### Strain along [010] under uniaxial stress required for a target band gap in SiGeO4 (Cmmm)

SiGeO4 (Cmmm): the strain along [010] under uniaxial stress is sought at which the band gap equals 3.414 eV within 0.010 eV. Runs use r2SCAN in GPAW 26.7.0. Geometry relaxation was done separately, with PBE. The available settings are limited to 0, +1, +2 and +3 %.

Starting at +1 %, the calculation gives 3.330 eV. The value is too low, and one run does not show the direction. A second run at +2 % gives 3.246 eV.

The last two runs, joined by a straight line, put the target near 0.0 %. The run at 0 %, the closest setting available, gives 3.421 eV. This is within tolerance. The search ends.